Crystals of space group Cm that contain palladium: screening by bulk modulus

Candidates are 13 crystals of space group Cm that contain palladium. Want bulk modulus at 193.0 GPa, within 2.0 GPa. MACE-MPA-0 in MACE, one at a time.

Below is the mean nearest-neighbour distance for every candidate, taken from earlier calculations.

\begin{tabular}{lr}
\hline
candidate & mean nearest-neighbour distance (Å) \\
\hline
NiAuPdPt & 2.67 \\
FeCoPd2 & 2.55 \\
Co5Pd3Si8 & 2.30 \\
Ni5Pd2IrSi8 & 2.33 \\
Co5NiPd & 2.48 \\
NiPd7B4 & 2.09 \\
PdPt7Si4Ge4 & 2.46 \\
FePd3B4 & 1.97 \\
Ni3Pd2Ir3Si8 & 2.36 \\
Fe4Ni3PdB8 & 1.95 \\
PdPtSiGe & 2.47 \\
FePdB & 2.15 \\
Ni5Pd3B4 & 2.07 \\
\hline
\end{tabular}

Earlier results on crystals of space group Cm that contain palladium: as the mean nearest-neighbour distance rises, the bulk modulus mostly falls. A larger mean nearest-neighbour distance usually means a lower bulk modulus. This guides which candidate to try. Run 1 is Ni5Pd3B4. Its bulk modulus comes out at 186.2 GPa. Too low a result points to a smaller mean nearest-neighbour distance, and FePd3B4, at 1.97 Å, is calculated next, yielding 193.5 GPa. This is the one. We stop here.